We have 13 crystals that contain aluminium and want one with a minimum direct gap of 0.7 eV, give or take 0.1 eV. The minimum direct gap is calculated with PBEsol, using Quantum ESPRESSO, for one crystal at a time.

Before starting, it helps to look at what is already known. The formation energy of each candidate has been calculated before and is given below.

| candidate | formation energy (eV/atom) |
|---|---|
| AlInBAs3 (Imm2) | 0.013 |
| AlGa2N3 (R3) | -0.900 |
| Al2Ga4SbP5 (Cm) | -0.367 |
| LaAlPbO4 (I4mm) | -2.656 |
| Al3InP4 (I-42m) | -0.485 |
| ScAl2N3 (Immm) | -1.521 |
| Al2CO (P-6m2) | -1.233 |
| AlInS3 (P6_3/mmc) | -0.773 |
| YAl2InN4 (P-42m) | -1.017 |
| Al7GaN8 (Cm) | -1.385 |
| Al2B3N5 (C2) | -1.187 |
| AlGa5P6 (R3) | -0.427 |
| LaAlSe3 (R-3c) | -1.323 |

The search is guided by a trend seen in earlier results for crystals that contain aluminium, where a higher formation energy mostly goes with a smaller minimum direct gap.

For Al3InP4, our first candidate, the calculation gives 1.6 eV. That is too high, so we turn to a crystal with a higher formation energy: AlInBAs3, with 0.013 eV/atom. It gives 0.2 eV. A straight line through the last two results puts the target at a formation energy of about -0.165 eV/atom. Of the candidates left, Al2Ga4SbP5 comes nearest, with -0.367 eV/atom, and it gives 0.6 eV. So this crystal fits the target within the tolerance, and we stop here.